Question: at which biaxial strain in the (0001) plane does the density of Zn2Hg3Te4Se (R3m) reach 7.160 g/cm³, within 0.007 g/cm³? Calculations with PBEsol in the unnamed plane-wave code answer it. Settings are limited to -1.5, -1, -0.5 and 0 %.

Starting at -1.5 % gives 7.292 g/cm³. Stretching a crystal usually lowers its density. With the current value too high, the next setting is -0.5 %, which yields 7.203 g/cm³. The linear estimate from the last two runs is about -0.02 %, so the next run is at 0 %, the nearest setting: 7.157 g/cm³. With this result inside the tolerance, the search is complete.